At which biaxial strain in the (001) plane does the volume per atom of GeO2 (rutile) reach 9.86 Å³, within 0.02 Å³? Calculations with PBE in the unnamed code answer this. Calculations are available only at the following settings: 0, +0.8, +1.6 and +2.4 %.

The search begins at 0 %, where the result is 9.75 Å³. The value so far is too low. Since stretching a crystal usually gives it more volume, the next setting should lie on the side this indicates, so we try +1.6 %. It gives 9.97 Å³. A straight line through the last two runs reaches the target at about +0.80 %. The nearest available setting is +0.8 %, which gives 9.86 Å³. This is within the tolerance of the target, so the search ends here.